At which thickness of a film with (11-20) faces does the ionisation energy of MgSiN2 (R3m) come to 4.824 eV, within 0.020 eV? Calculations with PBEsol in VASP give the answer. Results can be looked up for the settings 4.6, 6.2, 7.7 and 9.2 Å, but not for any intermediate setting.

At 9.2 Å, the first run gives 4.743 eV. The first run was made at an extreme setting, and the result was below the target. Only one side of the range is left to try. With 7.7 Å the value is 4.835 eV. The result lies within the tolerance, and no further runs are needed.